### Pressure and the electronic permittivity of Sr2TiSnO6 (I4/m)

The question addressed here is at which pressure the electronic permittivity of Sr2TiSnO6 (I4/m) comes to 5.00, allowing a deviation of 0.01. Calculations with PBE, run in VASP, are used to answer it. Because runs are possible only at 0, 2, 4, 6 and 8 GPa, any setting outside this list lies beyond what the data set can address.

The initial run is made at 6 GPa and gives 4.92. The value is below the target. Since one run alone does not tell in which direction to go, a second one follows at 8 GPa, giving 4.90.

From a straight line through the previous two points, the target should lie at about −2.0 GPa. The run at 0 GPa, the closest setting available, returns 5.00. With this the search was complete, since the result is within the tolerance.